We want to find the thickness of a hydrogen-capped film with (111) faces at which C (diamond) has a minimum direct gap of 3.177 eV, within 0.009 eV. To find it, we use calculations with r2SCAN+D4, carried out in VASP. The crystal structures were relaxed beforehand with PBEsol, a different method from the one used for these values. Calculations are available only at the following settings: 6.2, 8.2, 10.3 and 12.3 Å.

The search begins at 12.3 Å, where the result is 3.139 eV.
Since the first run already sat at one end of the range of settings and its value was too low, the remaining candidates all lie on one side of it. Of these, 10.3 Å comes next, and it gives 3.183 eV.
With this, the target of 3.177 eV is met within the tolerance, and the search is complete.